**Among crystals that contain cadmium: a crystal with a target band gap**

Among 11 crystals that contain cadmium, the one with a band gap of 0.37 eV, within 0.09 eV, is sought. The band gap is calculated for one candidate at a time, with PBE+D4 in CP2K 2026.2.

The formation energy of each candidate is known from earlier calculations. The values are listed below.

```
candidate      structure  formation energy (eV/atom)
CdSe5             Pmn2_1                        0.08
Cd5HgTe4Se2         P3m1                       -0.35
CdTe         zinc blende                       -0.37
Zn3CdHgTe5            Cm                       -0.45
Mg3CdSe2S2            Cm                       -1.19
CaCdCl4             P2/m                       -1.87
CdCu2           P6_3/mmc                        0.02
CdSiN2               R3m                       -0.21
Cd3HgS4               Pm                       -0.59
Cd10Te8SeS            Pm                       -0.40
Cd3HgSe4              Pm                       -0.44
```

Earlier results are available for crystals that contain cadmium. They show that those with a higher formation energy mostly have a smaller band gap, and the candidates are chosen accordingly.

For Cd5HgTe4Se2, taken first, a band gap of 0.00 eV is found. Too low a value is found. Next comes Cd3HgS4, whose formation energy is lower, at -0.59 eV/atom. The result is 0.65 eV. The target is placed at a formation energy of about -0.49 eV/atom by a straight line. The nearest candidate left is Zn3CdHgTe5, with -0.45 eV/atom. It gives 0.53 eV. The result is too high. A higher formation energy is therefore sought. Cd10Te8SeS is chosen (-0.40 eV/atom), and it gives 0.34 eV. This crystal meets the requirement. The search is finished after four runs.